## Screening crystals that contain cadmium by maximum zone-centre phonon frequency without LO shift

Among 10 crystals that contain cadmium, we look for a maximum zone-centre phonon frequency without LO shift of 198.99 cm⁻¹, within 20.00 cm⁻¹. Calculations with PBEsol in the unnamed plane-wave code test the candidates one after another.

From earlier calculations, we already have the mean nearest-neighbour distance for each candidate:

| candidate | mean nearest-neighbour distance (Å) |
|---|---|
| Zn3CdSeS3 (R3m) | 2.3697 |
| Mg2CdHg3O6 (C2/m) | 2.0217 |
| HgCdTe2 (P3m1) | 2.8133 |
| TaCd2N3 (C2/m) | 2.1734 |
| Cd2BiCl (R3m) | 2.7929 |
| CdCuAgSiS4 (I-4) | 2.2563 |
| La2CdCu (P4/mmm) | 3.1620 |
| CdS (R3m) | 2.5215 |
| MgZn2CdS4 (P3m1) | 2.3616 |
| Cd4Pb2SeS5 (P3m1) | 2.6017 |

The choice is guided by earlier results. In crystals that contain cadmium, a larger mean nearest-neighbour distance mostly comes with a lower maximum zone-centre phonon frequency without LO shift. The first candidate is Mg2CdHg3O6. Its maximum zone-centre phonon frequency without LO shift comes out at 656.26 cm⁻¹. That is too high. So a crystal with a larger mean nearest-neighbour distance comes next: Cd2BiCl, whose mean nearest-neighbour distance is 2.7929 Å. It gives 153.10 cm⁻¹. The value is below the target. Next is Cd4Pb2SeS5, with a smaller mean nearest-neighbour distance of 2.6017 Å. It gives 292.80 cm⁻¹. Summary of the search: three runs in total, and no crystal found. Judging by the results and the guiding rule, the wanted mean nearest-neighbour distance lies between 2.6017 Å and 2.7929 Å. No untried candidate has a value in this interval. Nearest was Cd2BiCl, with 153.10 cm⁻¹.